# Share of Si replaced by Sn and the density of SiGe (zinc blende)

The task is to find the share of Si replaced by Sn that brings the density of SiGe (zinc blende) to 3.95 g/cm³. A deviation of up to 0.09 g/cm³ is accepted. We use LDA in GPAW 26.7.0. Only the settings 0, 25, 50, 75 and 100 % are available for runs.

A first run at 50 % gives 5.04 g/cm³. This is too high. One run does not show which way to go. So a second run is made at 100 %. It gives 5.75 g/cm³. The last step went the wrong way. So the next run is at 25 %, on the other side. It gives 4.56 g/cm³. The last step went the right way but not far enough. So the next run is at 0 %, further on. It gives 3.99 g/cm³. This is close enough to the target of 3.95 g/cm³. The search stops here.